Target: a band gap of 1.68 eV (within 0.02 eV) for HfS2 (CdI2 type). The biaxial strain in the (0001) plane is varied and each setting is calculated with HSE06@PBE in GPAW. The geometries were relaxed with PBE+D3(BJ) prior to these calculations. The answer is limited to the computed settings, which are -3.6, -2.4, -1.2 and 0 %.

Starting at 0 %, the run gives 1.73 eV.

Because the first run, at the end of the range, gave too high a value, all remaining candidates lie on one side. The next is −1.2 %, with a result of 1.64 eV. The search ends without a setting that satisfies the tolerance. The results for the neighbours −1.2 % and 0 % lie on either side of 1.68 eV. The better of the two is −1.2 %, at 1.64 eV. Linear interpolation between them suggests a setting of about −0.7 %.